We seek the pressure that brings the lattice parameter a of Zr5Si2C3 (R-3m) to 3.255 Å. The tolerance is 0.003 Å. Calculations use LDA in the unnamed plane-wave code. Calculations are available only at 0, 3, 6 and 12 GPa.

The search begins at 12 GPa, with a result of 3.213 Å. The value so far is too low. Since pressure usually shortens the lattice parameters, the next run uses 3 GPa. It gives 3.262 Å. The results at 3 GPa and 12 GPa lie on either side of the target. A run at 6 GPa gives 3.245 Å. Between the neighbouring settings 3 GPa and 6 GPa, the result passes through the target of 3.255 Å. Neither setting is within the tolerance. The nearest result is 3.262 Å at 3 GPa. By linear interpolation, the target would be reached at about 4.2 GPa.